Here is the search for a refractive index of 3.07, within 0.05, among 10 crystals that contain gallium. The refractive index was calculated for one candidate at a time, with PBEsol in VASP 6.6.1. For each candidate, the minimum direct gap is known from earlier work, and I've listed it below.

| candidate | structure | minimum direct gap (eV) |
|---|---|---|
| ZnGaPS | R3m | 1.8 |
| ScAlGa2S6 | R3 | 1.6 |
| Al2GaAs2P | I-4m2 | 1.3 |
| ZnGa2O4 | spinel | 2.7 |
| Ga4SeS3 | Pm | 1.9 |
| ScGaO3 | R3c | 3.9 |
| Mg2Al3GaO8 | R-3m | 4.5 |
| Al4GaP5 | R3m | 2.1 |
| Ga2O3 | P3_121 | 1.7 |
| AlGa2InP4 | P-4m2 | 1.4 |

Within crystals that contain gallium, earlier results point to a lower refractive index for those with a larger minimum direct gap in most cases, so I used that as a guide. First up was AlGa2InP4, at 3.20. Being above the target, this pointed towards a larger minimum direct gap, so I took Ga2O3 next, with a minimum direct gap of 1.7 eV, and got 1.89. With the result too low, I turned to ScAlGa2S6, which has a smaller minimum direct gap (1.6 eV), and obtained 3.10. So this is the crystal in question, and the search ended after three runs.